This part of the report searches for the strain along [001] under uniaxial stress that gives AlAs (zinc blende) a phonon-limited hole mobility at 300 K of 241 cm²/(V s), within 8 cm²/(V s), based on calculations with PBEsol in Quantum ESPRESSO 7.5. Mobilities combine HSE06 bands (VASP) with GGA electron–phonon couplings (Quantum ESPRESSO). Only the settings 0, +1.5, +3 and +4.5 % were available for the runs.

At 0 %, the first calculation gives 187 cm²/(V s). A value below the target was obtained in the first run, which used a setting at one end of the range. The search is therefore continued on the one remaining side, with +3 %. The result is 301 cm²/(V s).

Drawing a straight line through the last two results, the target would be reached at about +1.4 %. The closest setting available is +1.5 %, and it gives 236 cm²/(V s). That is within the tolerance, so this run concluded the search.